This section reports on a search for the strain along [001] under uniaxial stress at which LuVO4 (I4_1/amd) attains a density of 6.04 g/cm³, with a tolerance of 0.01 g/cm³. All runs use PBE in the unnamed code. The available settings are limited to 0, +1.5, +3 and +4.5 %, and calculations at intermediate values are not possible.

The initial run was made at 0 % and produced 6.12 g/cm³.

It is established that stretching a crystal usually lowers its density. Given that the value so far is too high, the next setting to examine is +3 %, and its result is 6.05 g/cm³.

The search is therefore complete, having required two runs in total.